## Share of In replaced by Al needed to reach a target band gap in InAs (zinc blende)

Using PBE in VASP, we determine at which share of In replaced by Al the band gap of InAs (zinc blende) comes to 1.5 eV, within 0.1 eV. Keep in mind that runs exist only for 0, 50, 75 and 100 %, so the answer must be one of these settings.

The first run, at 75 %, gives 1.1 eV.

The value is below the target. One run alone does not show the direction, so we try 100 % next and obtain 1.5 eV. Since this lies within the tolerance, the search is finished.